Target: a lattice parameter a of 5.88 Å for Al4As3P (P-43m), within 0.02 Å. Variable: share of As replaced by Sb. Method: PBEsol in VASP 6.6.1. The available settings are limited to 0, 33.3, 66.7 and 100 %.

Starting at 0 %, the calculation gives 5.63 Å. The first run used the setting at one end of the range, and its value came out too low. That leaves only the settings on one side, so 33.3 % is tried next. It gives 5.75 Å. The last two runs, joined by a straight line, put the target near 69 %. The run at 66.7 %, the closest setting available, gives 5.87 Å. The result lies within tolerance. Total: three runs.